The aim is to find the number of layers at which the band gap of Ga2TeSe (R3m) comes to 0.287 eV, within 0.040 eV, using LDA calculations in GPAW. Structures used here come from an earlier relaxation with r2SCAN+D3(BJ). The accessible settings are limited to 1, 2, 3 and 4 layers, and no intermediate values can be run.

Starting at 2 layers, the result is 0.853 eV.

A second run at 3 layers is needed, as the value is too high and one point does not show the direction. It gives 0.536 eV.

A run further on, at 4 layers, follows because the last step went the right way but stopped short. It gives 0.294 eV.

That result lies within the tolerance, so the search stops here after three runs.